To find which of 13 crystals that contain molybdenum reached a mean nearest-neighbour distance of 2.12 Å, within 0.02 Å, candidates were calculated singly with SCAN in VASP.

The mean atomic mass was already known for every candidate, as the table below lists.

```
candidate         mean atomic mass (u)
WMoSi2Ge2 (P4mm)                    80
MoSiC2 (P-4m2)                      37
W4MoAs4C (P3m1)                    114
VMoN2 (Pmm2)                        44
Cr4MoAs4C (P3m1)                    62
WMo (Cmme)                         140
WMo (Ama2)                         140
Nb3Al2Mo3 (R32)                     78
WMo (Cmmm)                         140
Zr2HfMoSi4 (Pm)                     71
NbMoN2 (P-3m1)                      54
MoP (WC type)                       63
TaMoN2 (P-6m2)                      76
```

Among crystals that contain molybdenum, a higher mean atomic mass had mostly gone together with a larger mean nearest-neighbour distance in earlier results. The search made use of this. W4MoAs4C was calculated first. Its mean nearest-neighbour distance came to 2.45 Å. The value was too high, pointing to a lower mean atomic mass. The next candidate, MoP with 63 u, gave 2.45 Å. With the result too high, the next pick was MoSiC2, whose mean atomic mass was lower at 37 u. It gave 1.94 Å. Joining the last two results with a straight line suggested a mean atomic mass near 46 u. VMoN2, at 44 u, was the nearest remaining choice and gave 2.11 Å. This was the crystal in question, since its value lay within the tolerance of the target.